**Candidate search for a given volume per atom among crystals that contain zinc**

12 crystals that contain zinc are candidates. Goal: volume per atom 23.5 Å³ within 0.5 Å³. The volume per atom of each is computed in turn with HSE06 in the unnamed code.

Known mean atomic mass for all candidates:

| candidate | structure | mean atomic mass (u) |
|---|---|---|
| Sc3ZnO | Pm-3m | 43 |
| SrZn2O3 | Cmmm | 44 |
| Zn3Si2GeP6 | C2 | 43 |
| ZnSiO3 | R-3 | 28 |
| ZnAg2SiSe2S2 | C2 | 66 |
| ZnAlGaSiAs4 | I-4 | 61 |
| Y3Zn2Ag | P4/mmm | 84 |
| ZnAl2SiAs4 | I-42m | 56 |
| CaZn5Te6 | P-31m | 94 |
| ZnCu2GeTe3Se | P1 | 91 |
| Zn3Be3TeSe5 | Cm | 62 |
| ZnCd2Hg2S5 | Cm | 85 |

The choice relies on earlier results for crystals that contain zinc: where the mean atomic mass is higher, the volume per atom is mostly larger.

ZnCd2Hg2S5 is calculated first: 24.4 Å³. Above target. Y3Zn2Ag, whose mean atomic mass is lower at 84 u, gives 23.4 Å³. This crystal matches the target of 23.5 Å³. The search ends after two runs.